# Finding the strain along a shortest lattice vector under uniaxial stress that gives ZrSe2 (single layer) a chosen band gap

Calculations with PBE0@PBE in GPAW are used to find out at which strain along a shortest lattice vector under uniaxial stress the band gap of ZrSe2 (single layer) equals 1.750 eV, within 0.020 eV. The crystal structures used here had been relaxed beforehand with PBEsol. Only the following settings are available for runs: -2.4, -1.2, 0, +1.2 and +2.4 %.

We begin at 0 % and obtain 1.888 eV. The value is above the target. With only one run we do not yet know the direction, so we try +1.2 % and obtain 1.905 eV. That step led away from the target, so we go to the other side, to −1.2 %, and find 1.742 eV. We have reached the target of 1.750 eV within the tolerance, which ends the search.